# Finding the biaxial strain in the (0001) plane that gives Zn2Hg3Te4Se (R3m) a chosen mean nearest-neighbour distance

The goal here is to find the biaxial strain in the (0001) plane at which Zn2Hg3Te4Se (R3m) has a mean nearest-neighbour distance of 2.6703 Å, within 0.0007 Å. We answer this with PBEsol, using the unnamed plane-wave code. The set of allowed settings is limited to -1.5, -1, -0.5 and 0 %.

A first calculation at 0 % yields 2.6753 Å. We know that stretching a crystal usually moves its atoms apart. With the current value too high, this points to −0.5 % as the next setting, which gives 2.6705 Å. With this result close enough to 2.6703 Å, the search ends after two runs.